## Setting the in-plane stress of Si3GeSnPbN8 (Pm) by varying the biaxial strain in the (001) plane

We search for the biaxial strain in the (001) plane at which the in-plane stress of Si3GeSnPbN8 (Pm) equals 4.25 GPa within 0.50 GPa, using PET-MAD-S 1.6 in UPET 0.3.1. Runs can only be done at -2, -1, +1 and +2 %. Nothing in between is available.

The first run, at −1 %, gives −2.21 GPa. We know that more stretching needs more tensile stress. With the value so far too low, the next setting to try is +2 %. It gives 4.54 GPa. This lies within the tolerance, and the search ends. Between the runs, interpolation gives about +1.87 % as the point of exactly 4.25 GPa.